Which biaxial strain in the (001) plane gives GeSnO4 (P2/c) the wanted strain normal to the plane

The task for GeSnO4 (P2/c) is to find the biaxial strain in the (001) plane that brings its strain normal to the plane to 1.5 %, within 0.1 %, using rigid-ion Morse calculations in LAMMPS 22 Jul 2025. Only -2, -1, +1 and +2 % are available as settings for the runs.

First run at +2 %: -1.4 %. With the value too low and the fact that a crystal that is stretched in a plane usually gets thinner across it, -1 % is the next setting to run. It yields 0.7 %. From the last two runs, a linear estimate gives roughly -2.1 %. The closest setting that can be run is -2 %, and it yields 1.5 %. Close enough to 1.5 %. Done after three runs.